Among 10 crystals of space group P3m1, the aim is to find one whose density equals 6.71 g/cm³ to within 0.10 g/cm³. Candidates are calculated one after another with PBEsol in the unnamed plane-wave code.

For all candidates, the mean atomic mass is already available, as listed below.

| candidate | mean atomic mass (u) |
|---|---|
| NiRu | 79.88 |
| Sn2PbSe2S | 105.77 |
| Zn2CdTe3 | 104.33 |
| GaCuSe2 | 72.80 |
| TiNbN | 51.59 |
| NbAlCO | 36.97 |
| V3WSi2C2 | 52.11 |
| Hg2TeSe | 151.94 |
| Nb4V2C3N3 | 45.96 |
| MgZnGeO3 | 35.05 |

Earlier results for crystals of space group P3m1 show that those with a higher mean atomic mass mostly have a higher density. This guides the choice of candidates.

1. First, NbAlCO is calculated, giving a density of 4.94 g/cm³.
2. Too low a value calls for a higher mean atomic mass, so GaCuSe2 (72.80 u) follows. It gives 5.57 g/cm³.
3. This result is too low, so the next candidate has a higher mean atomic mass: Zn2CdTe3, with 104.33 u. It gives 5.79 g/cm³.
4. Because the result is too low, Sn2PbSe2S is calculated next. Its mean atomic mass of 105.77 u is higher, and it yields 6.73 g/cm³.

The crystal therefore meets the requirement, and no further candidate is examined.